# Selection by minimum direct gap within a set of crystals that contain carbon

The question is which of 10 crystals that contain carbon has a minimum direct gap of 9.817 eV, within 0.300 eV. The minimum direct gap is calculated one candidate at a time with evGW0@r2SCAN in VASP. All calculations start from structures that r2SCAN had already relaxed.

The following table gives the mean atomic mass of all candidates. These values were available before the search.

```json
[
  {"candidate": "SiC (P4_2/mnm)", "mean atomic mass (u)": 20},
  {"candidate": "ScIn3C3 (P6_3/mmc)", "mean atomic mass (u)": 61},
  {"candidate": "ScGa3C3 (P6_3/mmc)", "mean atomic mass (u)": 41},
  {"candidate": "MgCN2 (R-3m)", "mean atomic mass (u)": 16},
  {"candidate": "CaMgC2O6 (R-3)", "mean atomic mass (u)": 18},
  {"candidate": "TiSi2C3 (P3m1)", "mean atomic mass (u)": 23},
  {"candidate": "CaZnC2O6 (R-3)", "mean atomic mass (u)": 23},
  {"candidate": "CaCdC2O6 (R-3)", "mean atomic mass (u)": 27},
  {"candidate": "ScAl3C3 (P6_3/mmc)", "mean atomic mass (u)": 23},
  {"candidate": "Al4SeC2S (I-4)", "mean atomic mass (u)": 30}
]
```

Within crystals that contain carbon, the mean atomic masses and minimum direct gaps from earlier results mostly move in opposite directions. A higher mean atomic mass thus points to a smaller minimum direct gap. This guides which candidate is tried next.

1. We start with TiSi2C3. The calculation gives 2.001 eV.
2. The result falls short of the target. So we choose CaMgC2O6, whose mean atomic mass is lower at 18 u. Its result is 9.863 eV.

This matches the target of 9.817 eV within the tolerance. It is the crystal that was sought.